Which of the crystals that contain oxygen has the wanted density

This search looks among 11 crystals that contain oxygen for one with a density of 7.5 g/cm³, within 0.2 g/cm³. Candidates are calculated one by one with SevenNet-0 in SevenNet. All candidates have a known mean atomic mass. The table gives these values.

```
candidate                  mean atomic mass (u)
SiGeO4 (I4_1md)                            27.5
Mg6HgO7 (I4/mmm)                           32.7
NaLiSO (P3m1)                              19.5
Lu2YAlO6 (R-3)                             56.2
La2O3 (P-3m1)                              65.2
AlGaAg2O4 (Pc)                             47.1
GaBiO3 (P6_3/mmc)                          65.3
ScGaO3 (cubic perovskite)                  32.5
DyAgO2 (I4_1/amd)                          75.6
ScInO3 (P2/m)                              41.6
LiTaO3 (R-3)                               47.2
```

We choose candidates using a trend in earlier results for crystals that contain oxygen. In these, the density is mostly higher when the mean atomic mass is higher. For SiGeO4, the first candidate, the calculated density is 5.1 g/cm³. This is under the target. Next is LiTaO3, with a higher mean atomic mass of 47.2 u. The result is 6.8 g/cm³. A straight line through the last two results puts the target at a mean atomic mass of about 55.3 u. Of the candidates left, Lu2YAlO6 comes nearest, with 56.2 u. It gives 7.4 g/cm³. The value fits the target within the tolerance. The search ends after three runs.